## Sn6SeS5 (Amm2): pressure required for a target lattice parameter a

For Sn6SeS5 (Amm2), the pressure giving a lattice parameter a of 12.141 Å within 0.006 Å is sought by calculation (PET-OMAD-S, UPET). Only the following settings are open for runs: 0, 0.5, 1 and 2 GPa.

First run at 0 GPa: 12.175 Å. So far the value is too high. The next run uses 1 GPa, chosen because pressure usually shortens the lattice parameters. It gives 12.112 Å. Straight-line estimate: 0.54 GPa. Next run at the nearest available setting, 0.5 GPa. Result 12.143 Å. That meets the target 12.141 Å within tolerance. Search stopped after three runs.